Setting the energy above the undeformed crystal of CdSe (zinc blende) through the biaxial strain in the plane normal to [001]

You want to know what biaxial strain in the plane normal to [001] brings the energy above the undeformed crystal of CdSe (zinc blende) to 7.5 meV/atom, give or take 0.4 meV/atom. I find out with r2SCAN in the unnamed plane-wave code. The available runs cover -3, -2.5, -2, -1.5, -1 and -0.5 %, with nothing in between.

The first result, at -2.5 %, is 5.0 meV/atom. So far the value comes out too low. I choose -3 % next because the energy rises as the crystal is deformed further, and it gives 7.3 meV/atom. With 7.3 meV/atom at -3 %, the target is met after two runs.